Crystals that contain barium screened by volume per atom

Which of 14 crystals that contain barium has a volume per atom of 14.902 Å³, within 0.700 Å³? We calculate the volume per atom with SevenNet-l3i5 in SevenNet, one candidate at a time. Each candidate is listed with its mean atomic mass, which is known beforehand.

| candidate | mean atomic mass (u) |
|---|---|
| BaPt2Se3 (P4_12_12) | 127.4 |
| Ba2TiSnS6 (P4mm) | 63.4 |
| BaCa2As2 (Cmc2_1) | 73.5 |
| Ba3Nb2O8 (R-3m) | 55.8 |
| Ba2BrN (R-3m) | 92.1 |
| Ba2TaRuO6 (Fm-3m) | 65.3 |
| BaPbO3 (Imma) | 78.5 |
| BaSrTiSnO6 (Pmm2) | 48.8 |
| Ba2HfVO6 (P4/mmm) | 60.0 |
| BaHgS2 (R-3m) | 100.5 |
| BaNaZrTaO6 (F-43m) | 52.8 |
| Ba2SrNb3O9 (P4/mmm) | 52.3 |
| Ba3Si6N4O9 (P3) | 35.5 |
| BaRu2PbO6 (P4_2/mcm) | 64.3 |

Among crystals that contain barium, a higher mean atomic mass has mostly gone with a larger volume per atom in earlier results. This guides which candidate to try next.

The search begins with BaHgS2, for which the volume per atom is 39.932 Å³. Because the last result is too high, the next choice is Ba3Si6N4O9, a crystal with a lower mean atomic mass (35.5 u). It gives 14.562 Å³. The result is within the tolerance, so this is the crystal we were looking for.